At which pressure does the band gap of FeC5O5 (C2/c) reach 4.768 eV, give or take 0.008 eV? Calculations with HSE06+D3 in VASP can answer that. The choice is limited to the settings that can actually be calculated, namely 0, 1, 2 and 3 GPa.

We start at 1 GPa and get 4.819 eV.

That lies above the target. To see which way to go, a second run is made at 2 GPa, and it gives 4.773 eV.

With this result inside the tolerance, the search is complete after two runs.